Adjusting strain along [0001] under uniaxial stress to reach a target density of states near the Fermi level in BaTiNi2Sb2 (R3m)

This search looks for the strain along [0001] under uniaxial stress that brings the density of states near the Fermi level of BaTiNi2Sb2 (R3m) to 0.40 states/eV per atom within 0.01 states/eV per atom. All runs use PBEsol in Quantum ESPRESSO. Runs are possible only at the following settings: -2, -1, 0, +1 and +2 %.

Starting at 0 %, the calculation gives 0.43 states/eV per atom. The result lies above the target. To find out which way to move, a second run is made at +1 %, giving 0.46 states/eV per atom. Next, -1 % is chosen as the setting nearest to -1.0 %, where a straight line through the last two runs meets the target. It gives 0.40 states/eV per atom. Being within the tolerance, this result concludes the search.